For SrAuAs (P6_3/mmc), the question is which biaxial strain in the (10-10) plane brings the strain normal to the plane to −1.8 % within 0.2 %. Calculations with r2SCAN in the unnamed code were used to find out. For this part of the report, the only settings that could be modelled were -3, -1.5, +1.5 and +3 %.

The search began with a run at +1.5 %, giving −0.8 %.
It is known that a crystal that is stretched in a plane usually gets thinner across it. As the result up to this point was too high, this pointed towards +3 %, which gave −1.7 %.
As this falls within the tolerance, no further runs were needed.